At which biaxial strain in the (0001) plane does Mn3Co3S8 (R-3m) attain a density of 4.651 g/cm³, within 0.010 g/cm³? PBE calculations in VASP 6.6.1 address this. Runs are available at -1.2, 0, +1.2 and +2.4 % and at no intermediate values.

At +1.2 %, the initial calculation yields 4.504 g/cm³. Physical reasoning sets the next step: stretching a crystal usually lowers its density. As the value is too low, the search continues at 0 % and obtains 4.576 g/cm³. Following a straight line through the latest pair of runs points to roughly −1.3 %. The calculation at −1.2 % returns 4.646 g/cm³. This lies within the tolerance of the target, so the search ends after three runs.

The table below collects every run reported here, ordered as carried out.

| strain (%) | density (g/cm³) |
|---|---|
| 1.2 | 4.504 |
| 0 | 4.576 |
| −1.2 | 4.646 |